The question was at which strain along a shortest lattice vector under uniaxial stress the mean nearest-neighbour distance of Nb2CS2 (single layer) would be 2.3192 Å, with a tolerance of 0.0004 Å. It was answered by runs with PBEsol in GPAW 26.7.0. The available settings were limited to 0, +1, +2 and +3 %, and no runs were made at other values.

The run at +2 % came first and gave 2.3162 Å.

The value lay below the target. Since a single run gave no direction, a second was made at +1 %, giving 2.3191 Å.

This was within the tolerance, and the search ended.